### Matching a target work function within films with (010) faces that contain silicon

The aim is to find which of 12 films with (010) faces that contain silicon has a work function of 5.058 eV within 0.040 eV. Calculations with PBEsol in VASP treat the candidates one after the other. Earlier calculations give the following values of mean nearest-neighbour distance for the candidates.

| candidate | crystal structure | film | mean nearest-neighbour distance (Å) |
|---|---|---|---|
| NiSi(010) | Pmmn | 13.1 Å | 2.31 |
| TiSiGe(010) | Fdd2 | 8.6 Å | 2.56 |
| Ni2PdIrSi4(010) | – | 12 Å, Ir at the surface | 2.30 |
| TiTaSi2(010) | – | 8 Å, Ta at the surface | 2.62 |
| CoCuSi2(010) | Pmn2_1 | 15.5 Å | 2.29 |
| WMo3Si8(010) | Immm | 11.7 Å | 2.54 |
| NiPtSiGe(010) | Pmc2_1 | 11.8 Å | 2.34 |
| HfPtSi(010) | Pnma | 3.9 Å | 2.53 |
| Pt2Si(010) | Pnma | 5.5 Å | 2.37 |
| ZrTiSi2(010) | P2_1/m | 3.7 Å | 2.52 |
| NiPdSi2(010) | Pmn2_1 | 16.1 Å | 2.33 |
| Hf2SiSn(010) | P2_1/m | 7.8 Å | 2.64 |

The choice of candidates follows a trend seen in earlier results for films with (010) faces that contain silicon. In these, a larger mean nearest-neighbour distance usually comes with a smaller work function.

Our first calculation, for WMo3Si8(010), gives 4.483 eV. The result lies below the target, which points to Pt2Si(010) with its smaller mean nearest-neighbour distance of 2.37 Å. It yields 5.032 eV. The calculation for Pt2Si(010) gives 5.032 eV and thus meets the target.